For Ge4TeSe2S (Pm) we seek the biaxial strain in the (001) plane that brings its density to 4.793 g/cm³, allowing a tolerance of 0.007 g/cm³. The calculations are run with rVV10 in the unnamed code. The settings at which a run can be made are 0, +0.75, +1.5 and +2.25 %, and none besides.

The first run, at +2.25 %, gives 4.750 g/cm³. It is known that stretching a crystal usually lowers its density. With the present result too low, that points us towards +1.5 %, and the calculation there gives 4.798 g/cm³. We are within the tolerance, so the search is complete. If we interpolate between the calculated points, exactly 4.793 g/cm³ corresponds to about +1.578 %.